Among 11 crystals that contain potassium, which one has an effective electron mass of 0.45 mₑ? The tolerance is 0.02 mₑ. Candidates are calculated one after another with GLLB-SC in GPAW. The atomic positions and cell shapes were taken from a prior r2SCAN relaxation. The band gap of each candidate is known from earlier calculations. The values are listed below.

| candidate | band gap (eV) |
|---|---|
| K2PtBr6 (Fm-3m) | 2.058 |
| K3Bi (Fm-3m) | 1.856 |
| K2S (antifluorite) | 6.029 |
| KSrCO3F (P-6m2) | 8.846 |
| Cs2KInI6 (Fm-3m) | 2.711 |
| K2SeBr6 (Fm-3m) | 2.970 |
| K2PtC2 (P-3m1) | 2.451 |
| KClO3 (Pnma) | 8.729 |
| KI (rock salt) | 7.312 |
| KI (CsCl type) | 6.324 |
| K3Sb (P6_3/mmc) | 2.394 |

Within crystals that contain potassium, the band gaps and effective electron masses from earlier results mostly rise together. A larger band gap thus points to a larger effective electron mass. This guides which candidate is tried next.

We start with Cs2KInI6. The calculation gives 0.41 mₑ. This is too low. A crystal with a larger band gap is next: K2S, with 6.029 eV. It gives 0.46 mₑ. The search stops at K2S. Its value of 0.46 mₑ lies close enough to 0.45 mₑ.